For Ni6Pd (Immm), the biaxial strain in the (010) plane is changed until the density comes to 9.29 g/cm³, within 0.01 g/cm³. Method: MEAM. Program: LAMMPS 22 Jul 2025. Runs are available only at -0.8, 0, +0.8 and +1.6 %.

At 0 %, the first run gives 9.39 g/cm³. Current value: too high. It is known that stretching a crystal usually lowers its density. That points to +0.8 %, which gives 9.34 g/cm³.

A linear estimate from the last two runs puts the target at about +1.60 %. The next run is at +1.6 %, the nearest setting. Result: 9.29 g/cm³. That is close enough to 9.29 g/cm³. Search done after three runs.